At which pressure does the mean nearest-neighbour distance of Ta3NbRu4 (Pmmm) come to 2.7233 Å, within 0.0009 Å? Calculations with MACE-MPA-0, run in MACE, are used to find out. Results can only be obtained for 0, 1.5, 3 and 6 GPa.

A first run at 0 GPa yields 2.7323 Å. At this stage the result is too high. It is known that pressure usually brings the atoms closer together, so the search moved to 1.5 GPa, which gave 2.7274 Å. A straight line through the last two runs reaches the target at about 2.8 GPa. The nearest available setting is 3 GPa, which gives 2.7229 Å. The result is within the tolerance, and no further runs are needed.